For ZrTe2 (CdI2 type), the biaxial strain in the (0001) plane is varied until the mean nearest-neighbour distance comes to 2.8933 Å, within 0.0010 Å. The calculations use PBE+D3(BJ) in GPAW 26.7.0. The choice of setting is restricted to -2, -1, 0, +1 and +2 %.

Starting at 0 % gives 2.8808 Å. The result so far is too low, and stretching a crystal usually moves its atoms apart. This points to +2 %. Result: 2.8929 Å. This matches the target within tolerance. Two runs in total.